**The strain along [001] under uniaxial stress that gives SrSi2 (I4_1/amd) a chosen mean nearest-neighbour distance**

The target is a mean nearest-neighbour distance of 2.587 Å for SrSi2 (I4_1/amd), within 0.003 Å. The setting to vary is strain along [001] under uniaxial stress. Each run uses r2SCAN in GPAW. The settings at which a calculation may be performed are restricted to -2.4, -1.2, 0, +1.2 and +2.4 %.

A first calculation at +2.4 % gives 2.644 Å. So far the result was too high. It is known that stretching a crystal usually moves its atoms apart. That pointed to 0 % as the next setting. The run gave 2.615 Å. A straight line through the last two runs reaches the target at about −2.3 %. The nearest available setting is −2.4 %. It gives 2.587 Å. This is within the tolerance. The search ends here.